# Search over share of Hg replaced by Mg for a target volume per atom of CdHg3SeS3 (Amm2)

The aim was to find the share of Hg replaced by Mg at which the volume per atom of CdHg3SeS3 (Amm2) reached 24.6 Å³, within 0.1 Å³. This was answered with PBEsol calculations in VASP. No runs were possible between or beyond the listed settings, which were 0, 33.3, 66.7 and 100 %.

The run at 0 % came first and gave 26.2 Å³.
After the first run at an extreme setting gave a value that was too high, the search was limited to settings on one side. The result for 33.3 % was 25.4 Å³.
A linear estimate from the last two runs put the target at about 67 %. The run was made at 66.7 %, the nearest available, and gave 24.6 Å³.
The value lay within the tolerance, which ended the search.